We have 15 crystals of space group I4/m. We want one with a mean nearest-neighbour distance of 2.86 Å, give or take 0.03 Å. Each candidate is calculated separately with SevenNet-0 in SevenNet. The table below lists the mean atomic mass of every candidate. These values are already known.

| candidate | mean atomic mass (u) |
|---|---|
| Sr2TiSnO6 | 43.78 |
| Mg2ZrHfO6 | 41.43 |
| Sr2ZrTiO6 | 41.03 |
| Sr2ZrRuO6 | 46.35 |
| TiAu4 | 167.15 |
| Sr2HfSnO6 | 56.84 |
| Cd4HgO5 | 73.02 |
| CrNi4 | 57.35 |
| Ba2WPbO6 | 76.17 |
| Zr9Pd11 | 99.58 |
| Sr2HfPbO6 | 65.69 |
| Lu2YAlO6 | 56.18 |
| Ni4W | 83.72 |
| Ca2ZrHfO6 | 44.59 |
| Sr2ZrSnO6 | 48.12 |

The mean atomic mass is a good guide here. For crystals of space group I4/m, earlier results show that a higher mean atomic mass mostly means a larger mean nearest-neighbour distance. We choose candidates with this in mind.

First we calculate Sr2ZrTiO6. The result is 2.13 Å. The target is higher than this. We move to a crystal with a higher mean atomic mass. That is TiAu4, at 167.15 u. The result is 2.86 Å. This crystal fits. The search is over.